Using LDA in GPAW 26.7.0, we look for the shear strain between [1-100] and [11-20] at which the mean nearest-neighbour distance of MgI2 (CdI2 type) equals 2.8716 Å to within 0.0010 Å. We can run the calculation at 0, +1.12, +2.25 and +3.38 %, and at no other setting.

Our starting point is +2.25 %, which gives 2.8639 Å.

The result lies below the target, but a single run says nothing about the direction. A second run at +1.12 % gives 2.8715 Å.

With this result inside the tolerance, the search is complete. It took two runs in total.